## Finding the thickness of a hydrogen-capped film with (10-10) faces at which SiGe (wurtzite) reaches a wanted band gap

We look for the thickness of a hydrogen-capped film with (10-10) faces at which SiGe (wurtzite) has a band gap of 1.154 eV (to within 0.030 eV), using GLLB-SC in GPAW 26.7.0. The geometries used here come from earlier relaxations with PBEsol. Runs can be performed at 6.8, 10.1, 13.5 and 16.9 Å, but not at any intermediate setting.

A first run at 6.8 Å gives 1.687 eV. Starting from an extreme setting, the first result came out too high. This leaves the settings on one side only, and the next run, with 10.1 Å, yields 1.341 eV. The trend is right but the step was too short, so we run at 13.5 Å and get 1.162 eV. This matches the target of 1.154 eV within the tolerance, so the search ends.